Calculations with MACE-MPA-0 in MACE are used to find, among 12 crystals of space group F-43m that contain tin, one whose maximum zone-centre phonon frequency without LO shift is 329 cm⁻¹ within 30 cm⁻¹. Candidates are taken one at a time. Each candidate is listed below together with its mean atomic mass, which is already known.

| candidate | mean atomic mass (u) |
|---|---|
| CaZrSnPbO6 | 55.3 |
| BaSnSO6 | 42.7 |
| LaAlSnPbO6 | 58.8 |
| NiAu2Sn | 142.8 |
| NaNbSnBiO6 | 54.0 |
| AgAu2Sn | 155.1 |
| MgAg4Sn | 95.7 |
| LiAlPtSn | 86.9 |
| Ga4CdSnO8 | 45.6 |
| Co2NiSn | 73.8 |
| CoNi2Sn | 73.8 |
| LiMgPdSn | 64.1 |

For crystals of space group F-43m that contain tin, previous results indicate that the mean atomic mass and the maximum zone-centre phonon frequency without LO shift tend to move in opposite directions, a higher mean atomic mass mostly accompanying a lower maximum zone-centre phonon frequency without LO shift. The next candidate is chosen with this in mind. The first candidate is AgAu2Sn, with a maximum zone-centre phonon frequency without LO shift of 107 cm⁻¹. The result is below the target, which points to a crystal with a lower mean atomic mass. MgAg4Sn, whose mean atomic mass is 95.7 u, gives 216 cm⁻¹. This is too low, so the next candidate has a lower mean atomic mass: Co2NiSn, with 73.8 u. It gives 202 cm⁻¹. The result for Co2NiSn moved away from the target, against the rule of thumb, so mean atomic mass is not all that counts. The search continues. Since the result falls short of the target, CaZrSnPbO6 is chosen next for its lower mean atomic mass of 55.3 u. Its value is 791 cm⁻¹. Since the result exceeds the target, LiMgPdSn is chosen next for its higher mean atomic mass of 64.1 u. Its value is 321 cm⁻¹. Being within the tolerance, this crystal satisfies the search, and no further candidates are examined.